We search for the share of In replaced by Ga that gives In2S3 (R-3c) a density of 4.68 g/cm³ within 0.02 g/cm³. The density is calculated with PET-OMat-S in UPET 0.3.1. Only the settings 0, 25, 50, 75 and 100 % are available for calculation.

The search starts at 25 %, which gives 4.61 g/cm³. Too low a value results. A second run at 50 % is made to find the direction and gives 4.48 g/cm³. The last two runs, joined by a straight line, point to about 12 %. The closest available setting, 0 %, gives 4.72 g/cm³. No available setting meets the target of 4.68 g/cm³ within the tolerance. The target falls between the results for 0 % and 25 %, which are adjacent settings. Of these two, 0 % comes closest, with 4.72 g/cm³. Linear interpolation places the target at about 9 %.